Which of these 11 crystals of space group R3m reaches a minimum direct gap of 2.276 eV? A miss of up to 0.100 eV is allowed. We compute the minimum direct gap of one candidate after another, using HSEsol in VASP. Before these calculations, each crystal structure had been relaxed with PBEsol.

The known values of mean atomic mass for the candidates are as follows.

```
candidate,mean atomic mass (u)
Zn3SeS2,57
GeTe,100
SiGeSn2,85
Al3In2As2P3,55
Al2In3P5,55
Al5As2P3,38
Si3Ge7,59
LiCoSeO,40
AlInSbAs,85
B2PN,17
CaTiO3,27
```

Earlier results for crystals of space group R3m show a pattern. Those with a higher mean atomic mass mostly have a smaller minimum direct gap. This guides our choice.

1. First up is LiCoSeO, with a result of 3.249 eV.
2. A higher mean atomic mass should bring the value down. So we try Si3Ge7, at 59 u. The result is 1.218 eV.
3. The result is below the target. We move to Al3In2As2P3, with a lower mean atomic mass of 55 u. Its result is 2.254 eV.

That is the crystal we wanted. It took three runs.